## Screening crystals of space group I4mm that contain oxygen for a target transverse speed of sound

Among 9 crystals of space group I4mm that contain oxygen, we look for a transverse speed of sound of 3.43 km/s, to within 0.05 km/s, running PBEsol in the unnamed plane-wave code for one candidate after another.

From earlier calculations, each candidate has a known volume per atom:

```
candidate       volume per atom (Å³)
Ac4Br3ClO4                    22.106
Ac4BrCl3O4                    21.233
BaTa2Al2Pb3O12                12.288
BaSrCa2Sb2O                   28.229
Th4Se3SO4                     18.295
Th4SeS3O4                     17.634
Y4Cu4Se3SO4                   15.546
ZrTi2N2O                      10.313
BaCa3Sb2O                     27.511
```

Guiding the choice is a trend from earlier results for crystals of space group I4mm that contain oxygen: those with a larger volume per atom mostly have a lower transverse speed of sound. Starting with BaSrCa2Sb2O gives 2.49 km/s. With the value too low, Ac4BrCl3O4 is tried next for its smaller volume per atom of 21.233 Å³. Result: 2.11 km/s. Against expectation, Ac4BrCl3O4 lands further from the target. Clearly volume per atom alone does not decide, and the search continues. Since the result falls short of the target, BaTa2Al2Pb3O12 follows, with a smaller volume per atom of 12.288 Å³, and yields 3.45 km/s. The search ends here, after three runs: this crystal meets the target, 3.43 km/s.